Question: which biaxial strain in the (010) plane gives Pt8Si7Ge (Cm) a mean nearest-neighbour distance of 2.4475 Å, within 0.0006 Å? It is answered by runs with PBE in GPAW 26.7.0. The setting must be one of -0.5, 0, +0.5 and +1 %, as no other runs are possible.

Starting at +1 %, the result is 2.4556 Å. Known from physics: stretching a crystal usually moves its atoms apart. With the current value too high, the search moves to 0 % and obtains 2.4478 Å. Since this lies within the tolerance of the target value, no further runs are needed.